## Matching of a target formation energy within a set of crystals that contain boron

A formation energy of -0.400 eV/atom, within 0.050 eV/atom, is sought among 11 crystals that contain boron. For this purpose, the candidates are calculated individually with VASP 6.6.1 at the LDA level.

The following table gives the known mean atomic mass of each candidate.

| candidate | structure | mean atomic mass (u) |
|---|---|---|
| Al3B3Sb2N4 | Cm | 34.4 |
| AlGa3B2Sb5As | Cm | 78.5 |
| LiBSe2 | P3m1 | 43.9 |
| BAs | rock salt | 42.9 |
| B2SbAs | R3m | 54.6 |
| YB4 | P4/mbm | 26.4 |
| CrWB2 | Amm2 | 64.4 |
| KAg2BN2 | I4/mmm | 48.9 |
| Al4InBN6 | P3m1 | 26.5 |
| B6Sb5N | P3m1 | 57.3 |
| AlB2P3 | P3m1 | 23.6 |

Among crystals that contain boron, earlier results indicate that the formation energy is mostly higher where the mean atomic mass is higher. This trend was used in selecting candidates. For YB4, the first candidate, the formation energy is calculated to be -0.639 eV/atom. Since the value is too low, the search moves to a higher mean atomic mass. For Al3B3Sb2N4, with 34.4 u, -0.484 eV/atom is obtained. A straight line through the last two results places the target at a mean atomic mass of about 38.7 u. Of the remaining candidates, BAs (42.9 u) comes closest and gives 0.833 eV/atom. The search was concluded without a match. The mean atomic mass required to reach -0.400 eV/atom was estimated from the preceding results and the guiding rule to lie between 34.4 u and 42.9 u, but none of the untried candidates has a value in that range. The nearest value, -0.484 eV/atom, was found for Al3B3Sb2N4.